I search 15 crystals of four elements for a band gap of 3.80 eV, within 0.20 eV. Each candidate gets its own PBE calculation in VASP 6.6.1. Earlier calculations give the formation energy for each candidate, listed below.

```
candidate    structure  formation energy (eV/atom)
Rb2InAgCl6       Fm-3m                     −1.3781
Ba2CaSn3O9      P4/mmm                     −2.1364
Ba2TaBiO6         I4/m                     −2.5389
Hf2MoSiN4         P4mm                     −0.8577
Na2P2Te3S3          Cm                     −0.3430
Mg4TeSeS2          R3m                     −1.1989
HfSi5Ge2C4        Pmm2                      0.1410
Sr2ZrSnS6        P-3m1                     −1.2815
BaCaHf2O6         Imm2                     −3.3549
Li3ScCl4F2      I4/mmm                     −2.3630
TiCoRu3Si10        R3m                     −0.3232
TiVW2N2           Imm2                     −0.6278
Mn3ZnCd2Te6       P312                     −0.1236
Ga7BiAs3N3         R3m                      0.0008
HfInN2F          P-6m2                     −0.8340
```

I let earlier results for crystals of four elements guide the choice. In those, the band gap is mostly smaller where the formation energy is higher.

First comes Ba2CaSn3O9. Its band gap is 0.63 eV. That is too low, so I take a crystal with a lower formation energy next: BaCaHf2O6, whose formation energy is −3.3549 eV/atom. It gives 4.06 eV. Too high, so I move to a higher formation energy. Ba2TaBiO6 has −2.5389 eV/atom and comes out at 2.74 eV. The search stops here. Going by the results and the rule that guides the search, the crystal we want has a formation energy from −3.3549 eV/atom to −2.5389 eV/atom. No remaining candidate falls there, and the nearest value I find is 4.06 eV, for BaCaHf2O6.